# The share of Se replaced by S at which MoSe2 (single layer) reaches the band gap I was after

Using PBEsol in PySCF 2.15.1, I looked for the share of Se replaced by S at which the band gap of MoSe2 (single layer) equals 1.48 eV to within 0.01 eV. The structures themselves come from an earlier relaxation with PBE. I could only run the calculations at 0, 16.7, 66.7, 83.3 and 100 %, so the answer has to come from those settings.

At 66.7 %, the result is 1.61 eV. Since the value is too high and one run cannot show the direction, I added a run at 83.3 %. It gives 1.63 eV. That made things worse, so the next run is at 16.7 %, on the opposite side. It gives 1.51 eV. A straight line through the last two runs reaches the target at about 0 %. The nearest setting available is 0 %, and it gives 1.46 eV. Neither 0 % nor 16.7 % comes close enough, even though these neighbouring settings bracket the target of 1.48 eV. Of the two, 0 % gets nearer, with 1.46 eV. Drawing a straight line between their results, I estimate the target would be reached at about 7 %.